Sought: the pressure that gives Nb2MoO8 (Cmm2) an effective electron mass of 1.154 mₑ ± 0.004 mₑ. Method: PBEsol. Program: VASP. Calculations are available only at 0, 2.5, 5 and 7.5 GPa.

Starting at 5 GPa, the value obtained is 1.162 mₑ. This is too high. The direction of the dependence is not yet known, so a second run is made at 2.5 GPa. It gives 1.190 mₑ.

The change went against the target, so the next setting, 7.5 GPa, lies on the other side. It gives 1.152 mₑ. This satisfies the tolerance for the target value 1.154 mₑ, and the search ends after three runs.

Below, each run described above appears in the order it was made.

```
pressure (GPa)  electron mass (mₑ)
5                            1.162
2.5                          1.190
7.5                          1.152
```